Aim: find the biaxial strain in the (0001) plane at which Li2HCl (R-3m) has a band gap of 3.76 eV, within 0.01 eV. The runs use LDA in FLEUR. Before these calculations, all structures were relaxed with PBEsol. Worth bearing in mind that runs are limited to 0, +1, +2 and +3 %.

We begin at 0 %, which gives 3.79 eV. As the opening run used the end-most setting and the result was too high, the search can only go one way from here. +2 % gave 3.72 eV. The last two runs, joined by a straight line, point to roughly +0.9 %. Running at +1 %, the nearest available, gives 3.76 eV. This meets the target of 3.76 eV to within the tolerance, and the search ends.